The question addressed by these rev-vdW-DF2 calculations in VASP is at which number of layers the band gap of WS2 (P6_3/mmc) equals 1.19 eV, within a tolerance of 0.04 eV. Only the settings 1, 2, 3 and 4 layers were available for the runs.

A first calculation at 4 layers returns 1.12 eV. The opening run sat at one end of the available settings, and the value it produced was too low. The remaining candidates all lie on one side, so 3 layers comes next. Its result is 1.21 eV. The value is close enough to the target, and the search ends after two runs.